### Finding a crystal with a wanted formation energy among crystals that contain zinc

In this example, the question is which of 11 crystals that contain zinc has a formation energy of -0.9389 eV/atom, within 0.0500 eV/atom. We calculate the formation energy for one candidate at a time, using PBEsol in GPAW.

Since the mean nearest-neighbour distance of each candidate was calculated earlier, we can list it right away:

```
candidate         structure  mean nearest-neighbour distance (Å)
Zn4Cd2Hg2P4BrCl3       Fmm2                                2.401
ZnAlIn                 P4mm                                2.685
MgZn3S4               P-43m                                2.341
Li4Zn4AsP3            P-43m                                2.475
ZnGeTe2                R-3m                                2.860
SrZn5                P6/mmm                                2.697
Mg3ZnSi2O8             R-3m                                1.790
ZnHg3                I4/mmm                                3.083
ZnSnSeS                P3m1                                2.484
Zn6TeS5                P31m                                2.342
Mg3ZnSe2S2             Fmm2                                2.415
```

Earlier results for crystals that contain zinc show that those with a larger mean nearest-neighbour distance mostly have a higher formation energy. We can use this to guide the choice.

As a first try, ZnGeTe2 gives -0.1342 eV/atom.

The value lies above the target. A crystal with a smaller mean nearest-neighbour distance is therefore next: ZnSnSeS, whose mean nearest-neighbour distance is 2.484 Å. It gives -0.4561 eV/atom.

From the last two results, a linear estimate points to a mean nearest-neighbour distance of roughly 1.920 Å. We try Mg3ZnSi2O8, whose mean nearest-neighbour distance of 1.790 Å is nearest, and obtain -2.5999 eV/atom.

Next, we draw a straight line through the last two results. It meets the target near a mean nearest-neighbour distance of 2.328 Å, so we take MgZn3S4, the closest remaining candidate at 2.341 Å, and get -0.9663 eV/atom.

Here we have found the crystal we wanted, after four runs.